The question here is at which biaxial strain in the (0001) plane the volume per atom of Nb3V3Sn2 (R32) reaches 16.286 Å³, within 0.020 Å³. I answered it with LDA calculations in GPAW 26.7.0. Keep in mind that we can run it at -0.8, 0, +0.8 and +1.6 %, and at no other setting.

The first run was at 0 %, with a result of 16.080 Å³. Up to now the value is too low. It is known that stretching a crystal usually gives it more volume. Following that, the search moves on to +1.6 %, where the result is 16.285 Å³. That meets the target within the tolerance, so there was no need to go further. In all, the search used two runs.